Among 9 crystals that contain fluorine, we look for one with a refractive index of 1.986, to within 0.020. Candidates are calculated one after another with LDA in Quantum ESPRESSO.

Before the search, the band gap of each candidate is known from previous calculations, as listed below.

| candidate | structure | band gap (eV) |
|---|---|---|
| PbF2 | fluorite | 4.25 |
| CaF2 | fluorite | 7.36 |
| GeF2 | fluorite | 3.67 |
| K2SiF6 | Fm-3m | 7.85 |
| Ba3CdF8 | Pm-3m | 4.48 |
| BaAgTeF | P4/nmm | 1.56 |
| H4NF | P6_3mc | 6.02 |
| SnF2 | fluorite | 3.08 |
| BaCaCl2F2 | P4mm | 4.72 |

Earlier results for crystals that contain fluorine show that those with a larger band gap mostly have a lower refractive index. This guides the choice of the next candidate.

The first candidate is CaF2, with a refractive index of 1.537. Below the target: the next choice is BaCaCl2F2, with a smaller band gap of 4.72 eV, giving 1.796. The linear estimate from the last two results places the target near a band gap of 2.78 eV. The closest candidate left is SnF2 (3.08 eV), which yields 1.984. Its value matches the target of 1.986 within the tolerance, so this is the crystal we were looking for.